At what biaxial strain in the (001) plane does ScAg (CsCl type) reach an in-plane stress of 0.3 GPa, to within 0.1 GPa? Calculations with PBEsol in VASP 6.6.1 answer this. We can run calculations at -1, -0.5, +0.5 and +1 % and at no other settings.

We start at +1 %, which gives 0.7 GPa.

The current value is too high. It is known that more stretching needs more tensile stress, so -0.5 % is the sensible next step. The run at -0.5 % gives -0.3 GPa.

The linear estimate based on the last two results is about +0.40 %, so the next run is at +0.5 %, the nearest available setting. It gives 0.3 GPa.

The result lies within the tolerance, which ends the search after three runs.